### Search for a target transverse speed of sound among crystals that contain magnesium

For 14 crystals that contain magnesium, the question is which one reaches a transverse speed of sound of 2.356 km/s within 0.090 km/s. One candidate after another is calculated with PET-OMAD-S, using UPET. Listed below is the mean atomic mass of each candidate, known before the search.

```
candidate       structure  mean atomic mass (u)
Na4MgZn3As4         I-42m                 51.01
LiMgP        half-Heusler                 20.74
BaMg2As2            P-3m1                 67.16
NaMgSb             P4/nmm                 56.35
Mg4GePb            P4/mmm                 62.84
Mg7Te6Se             R-3m                 72.48
Y2MgSe4            spinel                 74.00
MgHfAl4N6              Cm                 32.90
MgAg2SnTe3S            Cc                 96.70
Mg6TeSe3S2             C2                 47.87
Y3Mg2Tl             P-3m1                 86.62
MgZnCdS3           C222_1                 49.71
Mg6Sb3As               Cm                 58.60
Mg5TeSe4             Imm2                 56.50
```

Earlier results for crystals that contain magnesium show that those with a higher mean atomic mass mostly have a lower transverse speed of sound, and this guides the choice.

The first candidate is Mg6Sb3As, with a calculated transverse speed of sound of 2.002 km/s. This is too low, so a crystal with a lower mean atomic mass comes next: Na4MgZn3As4, whose mean atomic mass is 51.01 u. It gives 2.300 km/s. With this value inside the tolerance, the search is complete after two runs.